The question was at which biaxial strain in the (0001) plane the band gap of Sc2AlGaO6 (R3) comes to 3.544 eV, within 0.040 eV. We answered it with LDA calculations in CP2K 2026.2. Structural relaxation was carried out earlier with a separate method, PBE. The calculations are limited to 0, +1.2, +2.4 and +3.6 %.

The starting point was 0 %, which gave 4.341 eV.

The search began at an extreme setting. That run gave a value above the target. All remaining candidates therefore lie on one side. The next run, at +1.2 %, gives 4.088 eV.

A straight line through the last two runs reaches the target at about +3.8 %. The nearest available setting is +3.6 %, which gave 3.553 eV.

This lies within the tolerance of the target value. No further runs are needed.